**Selecting from crystals of space group P4/nmm by maximum zone-centre phonon frequency without LO shift**

The aim is to find, among 10 crystals of space group P4/nmm, one with a maximum zone-centre phonon frequency without LO shift of 321.91 cm⁻¹ (tolerance 10.00 cm⁻¹). Candidates are calculated one by one using LDA in GPAW 26.7.0. The table below lists the volume per atom of each candidate, taken from earlier calculations.

```
candidate	volume per atom (Å³)
LiBeAs	13.777
NaLiSe	18.792
GeO	13.030
LiZrSiP	14.972
CaAgTeF	19.190
TiSiSe	15.370
ZrSiS	16.216
NaAgSe	20.130
NaCuS	15.636
CaZnSbF	18.529
```

For crystals of space group P4/nmm, earlier results link a larger volume per atom to a lower maximum zone-centre phonon frequency without LO shift in most cases, so candidates were chosen with this in mind. First candidate: TiSiSe, 408.73 cm⁻¹. With the result too high, the next choice is ZrSiS, which has a larger volume per atom (16.216 Å³). The calculation gives 369.53 cm⁻¹. To bring the value down, a candidate with a larger volume per atom is needed. CaZnSbF, whose volume per atom is 18.529 Å³, gives 284.86 cm⁻¹. The search was closed at this point. Its rule, together with the values found so far, narrows the volume per atom of the crystal sought to between 16.216 Å³ and 18.529 Å³. None of the candidates still untried lies within that range, and the closest result remains CaZnSbF's, at 284.86 cm⁻¹.